Find, among 8 crystals that contain zirconium, one with a density of 13.52 g/cm³ within 0.10 g/cm³. Each candidate is calculated in turn with LDA in Quantum ESPRESSO 7.5. For each candidate, the mean atomic mass is given:

| candidate | structure | mean atomic mass (u) |
|---|---|---|
| ZrSi5N8 | I-4 | 25 |
| ZrWSi2 | Pmmm | 83 |
| ZrSiGeSnO8 | I-4m2 | 37 |
| ZrTiO4 | P2_1 | 34 |
| ZrInAu2 | Heusler | 150 |
| ZrCo2Si2 | I4/mmm | 53 |
| Zr6FeTeS | P-6 | 85 |
| Zr2MoN3 | P-3m1 | 53 |

Guide: in earlier results for crystals that contain zirconium, the density is mostly higher where the mean atomic mass is higher. The search begins with ZrWSi2, giving 8.91 g/cm³. This is too low, so a crystal with a higher mean atomic mass comes next: ZrInAu2, with a mean atomic mass of 150 u. It gives 13.52 g/cm³. The search ends here: this crystal is the one sought, after two runs.